**InSe (P-6m2): mean nearest-neighbour distance against biaxial strain in the (0001) plane**

Runs with rev-vdW-DF2 in Quantum ESPRESSO are used to find the biaxial strain in the (0001) plane at which InSe (P-6m2) reaches a mean nearest-neighbour distance of 2.693 Å. A deviation of up to 0.002 Å is accepted. The settings available for runs are -1.2, 0, +1.2 and +2.4 %, and no others.

We start at 0 %. The result is 2.671 Å.

So far the result is too low. Since stretching a crystal usually moves its atoms apart, the next run uses +1.2 %. The result is 2.681 Å.

The last two runs, joined by a straight line, hit the target near +2.6 %. The closest available setting is +2.4 %, which gives 2.693 Å.

This is within the tolerance of the target, 2.693 Å. The search ends here, after three runs.